## Finding the share of Br replaced by Cl at which Cd3Br4F2 (I4/mmm) reaches a target density

Finding the share of Br replaced by Cl at which the density of Cd3Br4F2 (I4/mmm) is 3.73 g/cm³, within 0.04 g/cm³, took several PBE calculations in VASP 6.6.1, which I describe below. I should add that I can only run the calculations at 0, 25, 50, 75 and 100 % and at nothing in between.

To begin with I tried 75 %, which gave 3.55 g/cm³.

It was too low, and without a second point I had no idea which way to go, so I ran 50 % as well, giving 3.74 g/cm³.

Since this lies within the tolerance, the search was complete after two runs.